A target volume per atom of 24.019 Å³, with a tolerance of 0.200 Å³, is set for Ge4Te2SeS (Pm). The required pressure is located by calculations with rev-vdW-DF2 in Quantum ESPRESSO 7.5. Runs are possible only at the following settings: 0, 1.5, 3 and 4.5 GPa.

The first run, at 0 GPa, gives 25.468 Å³. Because pressure lowers the volume per atom, and the value so far is too high, the search was moved to 3 GPa. A value of 23.262 Å³ was found. By linear estimate, the target should be reached at about 2.0 GPa. The next run is therefore made at 1.5 GPa, which gives 24.158 Å³. The target of 24.019 Å³ is thereby met within the tolerance. No further runs are needed.